MACE-MPA-0 calculations in MACE are run one candidate at a time to find which of 8 crystals that contain copper has a density of 7.2 g/cm³, within 0.4 g/cm³. The table lists the mean atomic mass of each candidate, which is already known.

```
candidate            mean atomic mass (u)
Cu2Ag3Pt2 (I4/mmm)                    120
NiCuSe2S2 (P2/m)                       57
Ti4Cu3Ir (P4/mmm)                      72
Al8Co3Ni2Cu3 (Pmm2)                    44
K2NbCuO4 (P-6m2)                       37
NaCu3SO (R3m)                          44
TaCo3CuW (R3m)                        101
Mg2GaCuTe4 (I-42m)                     87
```

The choice is guided by earlier results for crystals that contain copper: those with a higher mean atomic mass mostly have a higher density. The first candidate is Cu2Ag3Pt2, with a density of 12.8 g/cm³. Too high. Next comes Ti4Cu3Ir, whose mean atomic mass is lower at 72 u, and it gives 8.1 g/cm³. From a linear estimate through the last two results, the target lies near a mean atomic mass of 63 u. The closest remaining candidate is NiCuSe2S2, at 57 u, giving 5.4 g/cm³. The search ends without a match. Based on the results so far and the rule guiding the search, the wanted crystal should have a mean atomic mass between 57 u and 72 u, but none of the untried candidates falls in that range. The closest result was that of Ti4Cu3Ir, at 8.1 g/cm³.